We want to find the biaxial strain in the (111) plane that brings the minimum direct gap of WO3 (ReO3 type) to 1.170 eV, with a tolerance of 0.020 eV, using PBEsol+SOC calculations in the unnamed plane-wave code. Only the settings 0, +1.2, +2.4 and +3.6 % are open to calculation, so the search proceeds over this list alone.

The first run, at 0 %, gives 1.370 eV. The first run sat at the very edge of the available settings, and its value came out too high. That leaves only one direction in which to move, so the next run uses +1.2 %. The result is 1.307 eV.

Drawing a straight line through the last two results, we expect the target near +3.8 %. We therefore run at +3.6 %, the closest setting available, and obtain 1.126 eV. Since the target falls between the values at +1.2 % and +3.6 %, we try +2.4 %, a setting in between, and obtain 1.224 eV. No available setting meets the tolerance. The target of 1.170 eV lies between the results for the neighbouring settings +2.4 % and +3.6 %, but both miss it by too much. Of the two, +3.6 % comes closest, giving 1.126 eV, and a straight-line interpolation between them places the target at about +3.1 %.